Which of the crystals of three elements has the formation energy we want?

Here we have 15 crystals of three elements, and we look for one with a formation energy of -1.937 eV/atom, within 0.080 eV/atom. The formation energy is calculated for one candidate at a time with TM in VASP 6.6.1.

The mean atomic mass is already known for every candidate. Here it is:

```
candidate         structure  mean atomic mass (u)
Zr2N2O               I4/mmm                 45.29
Ti7NbC4                 R3m                 39.67
Ta6Si2Ge              P-62m                134.94
TaNbN2                 Pmma                 75.47
TiVB2                  Amm2                 30.11
Hg4TeSe3               Cmmm                145.86
GeSnO3     cubic perovskite                 47.87
SrBi2S6               P-31m                 77.55
Ti2N2O               I4/mmm                 27.95
PtRhSi         half-Heusler                108.69
Zn3CdSe4              P-4m2                 78.05
PtSiGe         half-Heusler                 98.60
BaTiO3     cubic perovskite                 46.64
AlCuPt2              P4/mmm                120.17
TiTaSi               P4/nmm                 85.63
```

For crystals of three elements, a higher mean atomic mass mostly goes with a higher formation energy, as earlier results show. That helps us decide which candidate to try.

Our first candidate, AlCuPt2, gives -0.682 eV/atom.

Too high. So we look for a lower mean atomic mass and choose SrBi2S6, at 77.55 u. Its result is -0.393 eV/atom.

This time the rule of thumb did not work: the result for SrBi2S6 moved away from the target. Other things besides the mean atomic mass matter, and the search goes on. We are above the target, which points to a lower mean atomic mass. The next candidate is Ti2N2O, with a mean atomic mass of 27.95 u, and it gives -1.932 eV/atom.

This is the one we were after, with the target of -1.937 eV/atom met, and the search ends after three runs.